The share of Sc replaced by Al is varied until the lattice parameter a of Sc3InN4 (Cmmm), calculated with optB88-vdW in SIESTA, lies within 0.020 Å of 6.211 Å. Calculations are available only at 0, 33.3, 66.7 and 100 %.

The search starts at 33.3 %, which gives 6.350 Å.

The result lies above the target, and one run cannot tell which way to move. Trying 66.7 % gives 6.225 Å. The search therefore ends, since the result is within the tolerance.